The mean nearest-neighbour distance of ZnSe (wurtzite) depends on the thickness of a film with (10-10) faces. Using PET-OMAD-S in UPET, we search for the setting that brings it to 2.3679 Å, within 0.0020 Å. Calculations can be carried out only at the following settings: 3.4, 6.9, 10.3 and 13.8 Å.

A first calculation is made at 13.8 Å. The result is 2.4013 Å.

An initial value above the target, obtained at the limit of the range, left settings on only one side to try. Next was 10.3 Å: 2.3895 Å.

The direction is correct, yet the step was too small. We proceed to 6.9 Å and obtain 2.3681 Å.

This agrees with the target of 2.3679 Å within the tolerance, which concludes the search after three runs.

For reference, the following table summarises every run in the sequence in which it was performed.

```json
[
  {"thickness (Å)": 13.8, "mean nearest-neighbour distance (Å)": 2.4013},
  {"thickness (Å)": 10.3, "mean nearest-neighbour distance (Å)": 2.3895},
  {"thickness (Å)": 6.9, "mean nearest-neighbour distance (Å)": 2.3681}
]
```